## Search of crystals of space group Cm for a set value of minimum direct gap

A minimum direct gap of 5.568 eV, to within 0.100 eV, is sought among 13 crystals of space group Cm. Each candidate in turn is calculated with GLLB-SC in GPAW. Before these calculations, the crystal structures were relaxed with PBEsol. The mean atomic mass of each candidate is already known and is listed below.

```
candidate    mean atomic mass (u)
Ge3Sn2Te3S2                 90.22
Zn3Cd3Te5S                 100.29
AlGaIn2N4                   47.80
SiGe                        50.36
Ge3Te2S                     84.19
MgCd2HgSe4                  95.70
Si5PbC6                     34.97
GaIn4AsP4                   72.78
Ga3InO6                     42.00
ZnCd3Se2S2                  78.08
InAlSb2                     96.33
Mg2Sn2SeS3                  57.65
ZrTiO4                      33.85
```

For crystals of space group Cm, previous results indicate that the mean atomic mass and the minimum direct gap tend to move in opposite directions, a higher mean atomic mass mostly accompanying a smaller minimum direct gap. The next candidate is chosen with this in mind. The first candidate is ZnCd3Se2S2, with a minimum direct gap of 2.042 eV. The result is below the target, which points to a crystal with a lower mean atomic mass. ZrTiO4, whose mean atomic mass is 33.85 u, gives 5.604 eV. The search therefore ends here, after two runs, with this crystal as the answer.